# Search over biaxial strain in the (100) plane for a specified volume per atom of CuBSe2 (I-42d)

The task is to find the biaxial strain in the (100) plane at which the volume per atom of CuBSe2 (I-42d) reaches 16.31 Å³, to within 0.04 Å³. Calculations with PBEsol in the unnamed code are used to answer it. Only the settings -4.5, -3, -1.5 and 0 % are available for calculation.

The first run, at 0 %, gives 16.54 Å³. The result stands too high, and stretching a crystal usually gives it more volume. On that basis -3 % is chosen next and gives 16.05 Å³. Drawing a straight line through the two most recent results puts the target near -1.4 %. At -1.5 %, the closest available setting, the result is 16.30 Å³. The result is within tolerance of the target of 16.31 Å³, and the search closes here.